This search asks at which share of N replaced by P Sc2AlGa3N6 (P31m) reaches a lattice parameter c of 5.48 Å, within 0.03 Å. MACE with MACE-MPA-0 supplies the values. Only the settings 0, 16.7, 50, 83.3 and 100 % are available for a run, and the search stays within them.

We start at 0 % and obtain 5.27 Å.

The search starts at the end of the available range, but the value there is too low. As a result, every remaining candidate lies on one side, and 50 % comes next. It yields 5.54 Å.

Between 0 % and 50 % the value crosses the target, so we calculate at 16.7 % next and find 5.41 Å.

No available setting meets the target of 5.48 Å. The neighbouring settings 16.7 % and 50 % bracket it, yet both miss the tolerance. Of the two, 50 % comes closest at 5.54 Å, and a linear interpolation places the target near 35 %.